The question is which of 13 crystals that contain zinc reaches a band gap of 1.03 eV, with a tolerance of 0.06 eV. Candidates are calculated individually with r2SCAN in the unnamed plane-wave code. The calculations use geometries relaxed earlier with PBEsol. The following table gives the known mean atomic mass of each candidate.

```
candidate            mean atomic mass (u)
CaZn5CdCo5 (P3m1)                      65
ZnCd3HgTe5 (Cm)                       124
ZnHg4Te4Se (R3m)                      146
K4ZnP2 (R-3m)                          41
ZnSn5O6 (Cm)                           63
Zn2NiPt (Pmmm)                         96
Zn2PHO5 (P-1)                          27
ZnSnP2 (I-42d)                         62
ZnAlCu12Bi2 (P-6m2)                    80
ZnHgTeSe (R3m)                        118
Eu3Zn6As4P2 (C2/m)                     81
ZnCdTeSe (R3m)                         96
Zn2Ni2SbAs (P4mm)                      74
```

The candidates are crystals that contain zinc. For such crystals that contain zinc, earlier results link a higher mean atomic mass with a smaller band gap in most cases. The choice relies on this link.

1. For the first candidate, ZnHgTeSe, the band gap comes out as 0.16 eV.
2. Below target. Next is Zn2NiPt, chosen for its lower mean atomic mass (96 u), with the result 0.00 eV.
3. For Zn2NiPt, the result departs from the rule of thumb and moves away from the target. Factors besides mean atomic mass play a role here. The search proceeds. To bring the value up, CaZn5CdCo5 is calculated next, with a lower mean atomic mass of 65 u. It yields 0.00 eV.
4. The value falls short of the target, so the search moves to a lower mean atomic mass. K4ZnP2, at 41 u, gives 1.40 eV.
5. To bring the value down, ZnSnP2 is calculated next, with a higher mean atomic mass of 62 u. It yields 1.29 eV.
6. Since the value is above the target, a crystal with a higher mean atomic mass is chosen next. This is ZnSn5O6 (63 u), which gives 1.00 eV.

This crystal is the one that was looked for, and the search ends here.